We searched for the pressure that brings the volume per atom of AlIr (CsCl type) to 13.338 Å³ within 0.010 Å³, calculating each setting with r2SCAN in VASP. Calculations are available only at 0, 1.5, 3 and 6 GPa, so the answer is limited to these settings.

The first run, at 0 GPa, gives 13.418 Å³. The value so far is too high, and since pressure lowers the volume per atom, the next run moved to 3 GPa, which gave 13.265 Å³. A straight line through the last two runs reaches the target at about 1.6 GPa. The nearest available setting is 1.5 GPa, which gives 13.341 Å³. This is within the tolerance, which ends the search after three runs.